Here we search 12 crystals that contain nickel for a volume per atom of 17.848 Å³, to within 0.300 Å³. Each candidate is calculated in turn with PBEsol, using SIESTA 5.4.2.

The mean atomic mass of each candidate is already known and is listed below.

| candidate | mean atomic mass (u) |
|---|---|
| InNi2Cu (P4/mmm) | 73.9 |
| Hf2NiPtGe2 (P-4m2) | 126.0 |
| CoNiPtW (Pmmm) | 124.1 |
| NiRuSiGe (P2_1/m) | 65.1 |
| NiSi (Pnma) | 43.4 |
| MnFeNi (P3m1) | 56.5 |
| HfGaNi2As (I4mm) | 88.1 |
| NiPt2Rh (P3m1) | 137.9 |
| MgNi3C (Pm-3m) | 42.5 |
| Al2Ni3Cu2Rh (Fmm2) | 57.5 |
| Ni4Bi3Sb (P-3m1) | 122.9 |
| Ni3Ag3Sn2 (Pmm2) | 92.1 |

For crystals that contain nickel, earlier data suggest the mean atomic mass and the volume per atom mostly rise together: a higher mean atomic mass usually means a larger volume per atom. This steers the search.

The first candidate is Ni3Ag3Sn2, with a volume per atom of 15.256 Å³. Since the value falls short, we turn to Hf2NiPtGe2, with a higher mean atomic mass of 126.0 u. The result is 17.670 Å³. That matches 17.848 Å³ closely enough, so this crystal is the one.